This search asks which of 8 crystals that contain gallium reaches a maximum zone-centre phonon frequency without LO shift of 222.64 cm⁻¹, within 6.00 cm⁻¹. We use PET-OMAD-S in UPET and calculate one candidate at a time. Earlier calculations already give the mean nearest-neighbour distance of each candidate, as listed in the following table.

| candidate | mean nearest-neighbour distance (Å) |
|---|---|
| Al2Ga (CdI2 type) | 2.8317 |
| AlGa2Sb2As (P3m1) | 2.5519 |
| Sc5Ga2N7 (C2/m) | 2.1782 |
| Ga2InBi2Sb (P3m1) | 2.7217 |
| Al3GaSb2As2 (R3m) | 2.5170 |
| GaHgSbTe (R3m) | 2.6763 |
| GaPt6Pb (P4/mmm) | 2.7475 |
| CsGaCuAs2 (P-4m2) | 2.6889 |

A useful guide here comes from earlier results for crystals that contain gallium. In these, a larger mean nearest-neighbour distance is mostly found together with a lower maximum zone-centre phonon frequency without LO shift, and we chose candidates accordingly.

We start with AlGa2Sb2As. Its maximum zone-centre phonon frequency without LO shift is 351.12 cm⁻¹. That lies above the target, so we move to Ga2InBi2Sb, which has a larger mean nearest-neighbour distance of 2.7217 Å. The calculation gives 192.91 cm⁻¹. If the result changes linearly with the mean nearest-neighbour distance through the last two points, the target lies at about 2.6898 Å. We therefore take CsGaCuAs2, whose mean nearest-neighbour distance of 2.6889 Å is the closest left, and get 237.81 cm⁻¹. At this point the search comes to an end. The rule and the results so far call for a mean nearest-neighbour distance between 2.6889 Å and 2.7217 Å, but every candidate still untried lies outside that range. The closest value obtained was 237.81 cm⁻¹, for CsGaCuAs2.